To identify the biaxial strain in the (001) plane giving a density of 4.499 g/cm³ (tolerance 0.009 g/cm³) for CoNiF4 (Cmmm), we performed PBE calculations in the unnamed plane-wave code at several settings. Runs are available at 0, +1.2, +2.4 and +3.6 % and at no other settings.

The initial setting of 0 % results in 4.562 g/cm³. The current value is too high. As stretching a crystal usually lowers its density, the appropriate next setting is +1.2 %, and this yields 4.501 g/cm³. With the target of 4.499 g/cm³ now matched within the tolerance, the search ends after two runs.